### Identification of a crystal with a target mean nearest-neighbour distance among crystals that contain oxygen

The aim was to find which of 14 crystals that contain oxygen has a mean nearest-neighbour distance of 2.3725 Å to within 0.0200 Å. Candidates were calculated one after another with the unnamed code at the r2SCANh level. The mean atomic mass of each candidate, which is already known, is listed in the following table.

| candidate | mean atomic mass (u) |
|---|---|
| InBi2BrO4 (P4/mmm) | 84.58 |
| NiO (R-3m) | 37.35 |
| Gd2O3 (R-3c) | 72.50 |
| SrNb6O16 (Amm2) | 39.18 |
| Nb6PbO16 (Amm2) | 44.37 |
| GdGa3O6 (R3) | 46.24 |
| BaNb6O16 (Amm2) | 41.34 |
| Ga2O3 (R-3c) | 37.49 |
| Sc2O3 (C2/m) | 27.58 |
| GdGaO3 (R3c) | 54.99 |
| MgWO4 (P2/c) | 45.36 |
| ScGa2InO6 (Imm2) | 39.52 |
| InSb2BrO4 (P4/mmm) | 62.78 |
| Gd3GaO6 (R3) | 63.75 |

Earlier results for crystals that contain oxygen show that those with a higher mean atomic mass mostly have a larger mean nearest-neighbour distance. This trend was used to guide the choice of candidates. The search was started with MgWO4, giving 1.8650 Å. This result is too low, so a crystal with a higher mean atomic mass was chosen next: InBi2BrO4, whose mean atomic mass is 84.58 u. It gave 2.3800 Å. Agreement within the tolerance was thereby obtained, and the search among the crystals was ended after two runs.